Find, among 9 crystals of space group Cmmm that contain palladium, one with a mean nearest-neighbour distance of 2.8274 Å within 0.0200 Å. Each candidate is calculated in turn with PBEsol in VASP 6.6.1. Each candidate's mean atomic mass is available from the start:

| candidate | mean atomic mass (u) |
|---|---|
| Fe7PdPt8 | 129 |
| CoNiPd2 | 83 |
| BaPd3O4 | 65 |
| BaSrPd4As4 | 95 |
| LaIn2Pd | 119 |
| MnPd7 | 100 |
| Ni3Pd | 71 |
| YbPd4Pt | 132 |
| Co3PdSi8 | 42 |

Guide: in earlier results for crystals of space group Cmmm that contain palladium, the mean nearest-neighbour distance is mostly larger where the mean atomic mass is higher.

The first candidate is Ni3Pd, with a mean nearest-neighbour distance of 2.5318 Å. Too low, so the next pick has a higher mean atomic mass: MnPd7, 100 u, giving 2.7055 Å. Linear estimate from the last two results: a mean atomic mass of about 120 u. The closest remaining candidate is LaIn2Pd, at 119 u. It gives 2.8400 Å. This crystal meets the tolerance and ends the search.